The task is to find, among 13 films with (11-20) faces, a crystal whose electron affinity is 4.11 eV within 0.08 eV. Each candidate is calculated in turn with LDA, using GPAW 26.7.0. Before these calculations were made, each structure was relaxed using PBEsol. Earlier calculations have provided the band gap for every candidate. These are collected in the following table.

| candidate | crystal structure | film | band gap (eV) |
|---|---|---|---|
| AlP(11-20) | wurtzite | 17.4 Å | 1.72 |
| Al2InAsP2(11-20) | P3m1 | 8.0 Å | 1.29 |
| Zn2SeS(11-20) | P3m1 | 7.8 Å | 2.30 |
| GaBSb2(11-20) | R3m | 8.0 Å | 0.36 |
| TaAgO3(11-20) | R-3c | 8.2 Å | 1.63 |
| SiGePbC(11-20) | R3m | 3.8 Å | 0.79 |
| GeS(11-20) | R3m | 11.3 Å | 0.84 |
| Na4H2ICl(11-20) | – | 7 Å, I at the surface | 3.14 |
| CdGeP2(11-20) | R3m | 8.0 Å | 0.40 |
| Zn3SeS2(11-20) | P3m1 | 7.7 Å | 2.14 |
| LiInO2(11-20) | R-3m | 7.9 Å | 1.40 |
| CdO(11-20) | wurtzite | 9.1 Å | 0.53 |
| KZnP(11-20) | – | 8 Å, K at the surface | 1.23 |

Previous results for films with (11-20) faces suggest that a larger band gap generally accompanies a smaller electron affinity. The choice of candidate is guided by this.

1. We begin with Na4H2ICl(11-20), and its electron affinity is found to be 2.31 eV.
2. Since the value is too low, we choose LiInO2(11-20), with a smaller band gap of 1.40 eV, and obtain 4.28 eV.
3. The straight line through the last pair of results reaches the target at a band gap of about 1.55 eV. We therefore take TaAgO3(11-20), whose band gap is 1.63 eV, and find 4.53 eV.
4. The value for TaAgO3(11-20) lies further from the target than before. The band gap is evidently not all that counts, and we proceed. To bring the value down, we move to Zn3SeS2(11-20), whose band gap of 2.14 eV is larger. Its result is 3.98 eV.
5. To bring the value up, we move to AlP(11-20), whose band gap of 1.72 eV is smaller. Its result is 4.11 eV.

This is the crystal that meets the target of 4.11 eV, and we stop after five runs.